# Finding a suitable surface energy among films with (11-20) faces

One by one, 15 films with (11-20) faces are calculated with PBEsol in GPAW, with the goal of finding a surface energy of 1.406 J/m² within 0.100 J/m². Earlier calculations give the mean nearest-neighbour distance of each candidate, as listed in the following table.

| candidate | crystal structure | film | mean nearest-neighbour distance (Å) |
|---|---|---|---|
| ZrWC2(11-20) | P-6m2 | 6.1 Å | 2.079 |
| MoP(11-20) | WC type | 4.8 Å | 2.398 |
| GaInTe2(11-20) | R-3m | 8.4 Å | 2.792 |
| SnPb2Se3(11-20) | P-3m1 | 4.3 Å | 2.771 |
| Al2InP3(11-20) | P3m1 | 4.0 Å | 2.334 |
| ZnS(11-20) | P6_3mc | 5.7 Å | 2.263 |
| Al2CS(11-20) | R3m | 6.9 Å | 1.998 |
| TiSiC2(11-20) | R3m | 6.3 Å | 1.876 |
| BaSrZnAs2(11-20) | P3m1 | 4.4 Å | 2.719 |
| Si5Pb(11-20) | P3m1 | 8.0 Å | 2.384 |
| ZnAl4Pd(11-20) | R-3m | 4.2 Å | 2.517 |
| AlInO3(11-20) | R3m | 9.7 Å | 1.902 |
| In3As2P(11-20) | P3m1 | 8.5 Å | 2.570 |
| VReB4(11-20) | P-6m2 | 4.3 Å | 1.843 |
| Ge2TeS(11-20) | R3m | 8.0 Å | 2.536 |

Earlier results for films with (11-20) faces show that those with a larger mean nearest-neighbour distance mostly have a lower surface energy. This trend guides the choice among the candidates.

The first candidate is TiSiC2(11-20), and its surface energy comes out as 2.120 J/m². Since the value is too high, we move to a crystal with a larger mean nearest-neighbour distance, namely Al2CS(11-20) at 1.998 Å. Its result is 1.311 J/m². The search thus ends with this crystal, which matches the target of 1.406 J/m² within the tolerance. In total it took two runs.